Tuning the strain normal to the plane of Sr2HfRuO6 (C2/m) by biaxial strain in the (001) plane

At which biaxial strain in the (001) plane does the strain normal to the plane of Sr2HfRuO6 (C2/m) come to 1.89 %, within 0.20 %? Calculations with PBE, run in VASP 6.6.1, are used to settle this. Calculations are limited to a fixed set of settings, namely -2, -1, +1 and +2 %.

A first calculation at +2 % yields −1.76 %. The latest result is too low. The next setting is taken from the side indicated by the fact that a crystal that is stretched in a plane usually gets thinner across it, so the search proceeds to +1 %, where the value is −0.90 %.

From the last two points, a linear estimate places the target at roughly −2.2 %. The run at −2 %, the closest setting on offer, returns 1.87 %. At −2 %, the value of 1.87 % satisfies the target, so the search stops here after three runs.

For reference, the runs described so far are listed below in the order in which they were performed.

```
strain (%)  normal strain (%)
2                       −1.76
1                       −0.90
−2                       1.87
```